Which of 11 crystals that contain ruthenium has a density of states near the Fermi level of 0.15 states/eV per atom, within 0.03 states/eV per atom? The density of states near the Fermi level is calculated with r2SCAN in VASP, one candidate at a time. Structures were relaxed beforehand with PBEsol.

The table gives the known mean atomic mass of every candidate.

| candidate | mean atomic mass (u) |
|---|---|
| Ta2Co3RhRu2 (C2/m) | 105.5 |
| IrRuGePb (P4mm) | 143.3 |
| AlRuSb2O6 (C2/m) | 46.8 |
| Ga2RhRu (P4/mmm) | 85.9 |
| Al4Ni3Cu2Ru (P3m1) | 51.2 |
| RuRe (P3m1) | 143.6 |
| RuMoCN (P-6m2) | 55.8 |
| Y2AlRuO6 (P4/mmm) | 40.2 |
| ScRuBi2O6 (P4/mmm) | 66.0 |
| NbRuN2 (I4_1/amd) | 55.5 |
| NiCuRhRu (F-43m) | 81.6 |

Among crystals that contain ruthenium, a higher mean atomic mass has mostly gone with a higher density of states near the Fermi level in earlier results, and the search uses this. We start with RuRe and obtain 0.72 states/eV per atom. Too high, so next comes a crystal with a lower mean atomic mass: RuMoCN, at 55.8 u. It gives 0.68 states/eV per atom. Since that is too high, AlRuSb2O6, with a lower mean atomic mass of 46.8 u, is next. Result: 0.19 states/eV per atom. The value exceeds the target, so the next candidate has a lower mean atomic mass. Y2AlRuO6, at 40.2 u, gives 0.15 states/eV per atom. This crystal is the one sought, and the search ends here.